**Searching crystals of space group P3m1 that contain carbon for a target band gap**

WC calculations in GPAW, one candidate at a time, are used to find which of 8 crystals of space group P3m1 that contain carbon has a band gap of 0.96 eV to within 0.04 eV. The crystal structures had been relaxed with PBEsol before these calculations.

The table lists the mean atomic mass, known beforehand, for each candidate.

| candidate | mean atomic mass (u) |
|---|---|
| Si5SnC6 | 27.60 |
| SiC3 | 16.03 |
| Si3Sn3C2 | 58.05 |
| NbGeC2 | 47.39 |
| TaW2CN2 | 98.11 |
| NbSiC2 | 36.25 |
| Si3GeC4 | 25.62 |
| TiSiC2 | 24.99 |

Earlier results for crystals of space group P3m1 that contain carbon show that those with a higher mean atomic mass mostly have a smaller band gap. This guides the choice of the next candidate. First candidate: NbSiC2, band gap 0.00 eV. Too low. TiSiC2, whose mean atomic mass is 24.99 u, is lower in mean atomic mass and gives 0.96 eV. This crystal matches the target within the tolerance, which ends the search after two runs.